This section finds the thickness of a film with (110) faces at which the band gap of GaP (zinc blende) comes to 1.30 eV, within 0.04 eV, using calculations with PBE in Quantum ESPRESSO. Calculations are available only at 3.9, 7.8, 11.7 and 15.6 Å.

At 3.9 Å, the first calculation gives 1.91 eV. At the first setting, which lies at the edge of the range, the value was too high. The search continues on the only side left, with 7.8 Å, and the result is 1.30 eV. The target is reached within the tolerance, and the search finishes here.